Which pressure gives YScAlN3 (I4mm) a density of 4.77 g/cm³, to within 0.02 g/cm³? This is determined by calculations with PBE in Quantum ESPRESSO. Runs are possible at 0, 3, 6, 9 and 12 GPa only.

Starting at 0 GPa gives 4.68 g/cm³. Pressure raises the density. With the value too low, 6 GPa is the next setting, and it yields 4.84 g/cm³. A straight line through the last two runs reaches the target at about 3.4 GPa. The nearest available setting is 3 GPa, which gives 4.76 g/cm³. This is within the tolerance, and the search ends after three runs.

The runs are summarized below in the order in which they were performed.

| pressure (GPa) | density (g/cm³) |
|---|---|
| 0 | 4.68 |
| 6 | 4.84 |
| 3 | 4.76 |